The question addressed here is what uniaxial strain along x gives SrHfN2 (R-3m) a band gap of 0.11 eV, to within 0.01 eV. Each step is a calculation with PBEsol, carried out in the unnamed plane-wave code. The available settings are limited to 0, +0.16, +3.19 and +4.17 %.

A first calculation at 0 % returns 0.17 eV. The first run used a setting at one end of the available range, and its value was too high. Only settings on one side therefore remain, and the next is +3.19 %, which gives 0.11 eV. The setting +3.19 % gives 0.11 eV, which is close enough to 0.11 eV. This concludes the search, after two runs.